**Picking one of the crystals of space group P4/nmm by its elastic constant C33**

Out of 12 crystals of space group P4/nmm, which has an elastic constant C33 of 44 GPa, within 10 GPa? I computed candidates one after another with PET-OMAD-S in UPET. Each candidate's volume per atom, from earlier calculations:

| candidate | volume per atom (Å³) |
|---|---|
| CaZn2Ge2 | 18.72 |
| MgAlSi | 17.77 |
| RbCdSb | 33.01 |
| SrIF | 26.25 |
| HfRhSiP | 15.26 |
| VPdGe | 14.40 |
| NaFeAs | 17.16 |
| AlWN | 12.10 |
| NaLiS | 17.25 |
| KNaTe | 34.15 |
| BaBrF | 24.65 |
| PdWGe | 15.71 |

The choice uses a trend from earlier results for crystals of space group P4/nmm: where the volume per atom is larger, the elastic constant C33 is mostly lower.

Starting with RbCdSb: 29 GPa.

Fell short. Next, SrIF, whose volume per atom is smaller at 26.25 Å³, gives 20 GPa.

That went against the rule of thumb: SrIF is further from the target, so more than the volume per atom matters. As the value fell short of the target, BaBrF, whose volume per atom is smaller at 24.65 Å³, was calculated next and gave 51 GPa.

So this one matches 44 GPa, and the search ends here.